Which thickness of a film with (110) faces gives GaAlN2 (P4/mmm) a band gap of 2.139 eV, within 0.006 eV? Runs with HSE06@PBE in GPAW settle it. Atomic positions and cells were first relaxed with PBEsol. Calculations can be done at 4.1, 8.3, 12.4 and 16.6 Å and at no other setting.

Starting at 12.4 Å gives 2.042 eV. This falls short of the target. To find the direction, a second run is made at 4.1 Å. The result is 2.135 eV. This is within the tolerance of the target, so the search ends.